The candidates are 12 crystals that contain barium. The goal is a maximum zone-centre phonon frequency without LO shift of 353 cm⁻¹, within 10 cm⁻¹. We calculate the maximum zone-centre phonon frequency without LO shift of one candidate after another, with PET-MAD-S 1.6 in UPET.

Each candidate has a known volume per atom from earlier calculations. See the table.

<table>
<tr><th>candidate</th><th>structure</th><th>volume per atom (Å³)</th></tr>
<tr><td>BaAlGe</td><td>P-6m2</td><td>28.316</td></tr>
<tr><td>BaPd2TeC</td><td>P4mm</td><td>21.356</td></tr>
<tr><td>BaLaAg10</td><td>Pmmm</td><td>22.358</td></tr>
<tr><td>Ba2Li2CS</td><td>P-6m2</td><td>21.834</td></tr>
<tr><td>Ba3Hf2Te7</td><td>I4/mmm</td><td>37.059</td></tr>
<tr><td>BaLaMg4</td><td>F-43m</td><td>31.115</td></tr>
<tr><td>BaSrCdAs2</td><td>P3m1</td><td>30.640</td></tr>
<tr><td>Ba3SnO4</td><td>I4/mmm</td><td>20.120</td></tr>
<tr><td>BaLiP</td><td>P-6m2</td><td>25.399</td></tr>
<tr><td>Ba5Br8Cl2</td><td>P4/n</td><td>35.479</td></tr>
<tr><td>BaHfGeCl</td><td>R3m</td><td>26.687</td></tr>
<tr><td>BaAsF</td><td>Cmcm</td><td>23.908</td></tr>
</table>

We choose by volume per atom. For crystals that contain barium, a larger volume per atom has mostly gone with a lower maximum zone-centre phonon frequency without LO shift.

BaAsF is calculated first. Its maximum zone-centre phonon frequency without LO shift is 242 cm⁻¹. This is too low, so we need a smaller volume per atom. Ba3SnO4 has 20.120 Å³. Its result is 519 cm⁻¹. A straight line through the last two results puts the target at a volume per atom of about 22.390 Å³. Of those left, BaLaAg10 comes nearest, with 22.358 Å³. It gives 167 cm⁻¹. A linear estimate from the last two results gives a volume per atom of about 21.175 Å³. The closest remaining candidate is BaPd2TeC (21.356 Å³). Its result is 349 cm⁻¹. This is the crystal we were looking for.